**Matching a wanted volume per atom among crystals of two elements**

We look among 13 crystals of two elements for a volume per atom of 19.01 Å³, within 1.00 Å³. The volume per atom is computed for a single candidate at a time, using r2SCAN in the unnamed code.

One property is known from the start: the mean atomic mass. The table lists it for every candidate.

```
candidate           mean atomic mass (u)
HfSi (P4/mmm)                     103.29
SiN (wurtzite)                     21.05
CsCl (R-3m)                        84.18
AlN (P6_3mc)                       20.49
KF (rock salt)                     29.05
BaTe (zinc blende)                132.47
V2O5 (P2_1/m)                      25.98
TlF (Pbcm)                        111.69
MnBr3 (ReO3 type)                  73.66
GdCu2 (Imma)                       94.78
CuRu (CsCl type)                   82.31
MgO (NiAs type)                    20.15
ZnTe (zinc blende)                 96.49
```

A rule of thumb guides the next pick. In earlier results for crystals of two elements, those with a higher mean atomic mass mostly have a larger volume per atom. The search begins with MnBr3. The calculation gives 32.98 Å³. To bring the value down, we need a lower mean atomic mass. KF has 29.05 u and gives 18.80 Å³. That is close enough to 19.01 Å³. The search among the crystals ends here.